My goal was a band gap of 0.319 eV for GeSnTeS (R3m), within 0.007 eV, by adjusting the shear strain between [1-100] and [0001]. I did the calculations in VASP 6.6.1 at the rev-vdW-DF2 level. Runs are possible only at 0, +1.12, +2.25 and +3.38 %.

The first calculation was at 0 %. It came out at 0.361 eV.

The value from my first run was too high, and that run had used the last setting available in that direction. That left one side only, so I tried +2.25 % and got 0.272 eV.

A linear estimate from the two latest runs gives about +1.1 %. The nearest available setting is +1.12 %, and there the result was 0.314 eV.

Close enough to the target, so I stopped here.